This section looks for the share of As replaced by Sb at which GaIn4As5 (Imm2) has a density of 5.800 g/cm³. A deviation of 0.006 g/cm³ is allowed. The calculations use LDA in CP2K. The set of possible settings is 0, 40, 60, 80 and 100 %, and no others can be run.

The first calculation is at 60 %. The result is 5.780 g/cm³. The first result is too low. It is not yet clear which way to go. To find out, a run at 100 % follows. It gives 5.816 g/cm³. Following a straight line through the last two points, the target lies near 82 %. The next run is therefore at 80 %. It gives 5.802 g/cm³. This result is within the tolerance of the target. The search ends here.